The biaxial strain in the (001) plane is varied until the in-plane stress of Cu3Au (Cu3Au type) comes to -1.9 GPa, within 0.2 GPa. The runs use PET-OMat-S in UPET. Only -1.6, -0.8, +0.8 and +1.6 % are possible as settings for the runs.

At -0.8 %, the first value is -1.1 GPa. The current result is too high, and more stretching needs more tensile stress. The search therefore continues with -1.6 %, which gives -2.3 GPa. The target of -1.9 GPa lies between the results for -1.6 % and -0.8 %, which are neighbouring settings. Neither result is within the tolerance. The closer one is -1.6 %, with -2.3 GPa. A straight line between the two results reaches the target at about -1.33 %.